The question is at which number of layers the ionisation energy of GeS (Pnma) reaches 5.113 eV, within 0.007 eV. I answered it with vdW-DF-cx calculations in VASP 6.6.1. Before these calculations, the structures had been relaxed with a different method, rev-vdW-DF2. For this one, runs can be done at 1, 2, 3 and 4 layers and nowhere in between.

I started at 3 layers, which gives 4.984 eV.

Too low, but a single run doesn't show the trend. A second run at 2 layers gives 4.993 eV.

The direction was right, but the change was too small. Going further, to 1 layer, gives 5.113 eV.

That is within the tolerance, so the search stops here.